# Determination of the share of P replaced by N yielding a specified volume per atom for InP (zinc blende)

Calculations with PET-MAD-S 1.6 in UPET 0.3.1 were used to find the share of P replaced by N at which InP (zinc blende) attains a volume per atom of 25.8 Å³, within 0.5 Å³. No settings other than 0, 25, 50, 75 and 100 % can be used in the calculations.

The calculation at 100 %, the first of the series, gave 15.6 Å³. With the first run placed at the end of the range and its value found to be too low, the settings on one side were excluded. The calculation at 50 % followed and gave 20.2 Å³.

The change was in the correct direction but insufficient. A run at 25 %, further along, gave 22.8 Å³. The direction proved correct but the step too small, and a further run at 0 % gave 25.7 Å³. The value agrees with the target of 25.8 Å³ within the tolerance, and the search was therefore stopped after four runs.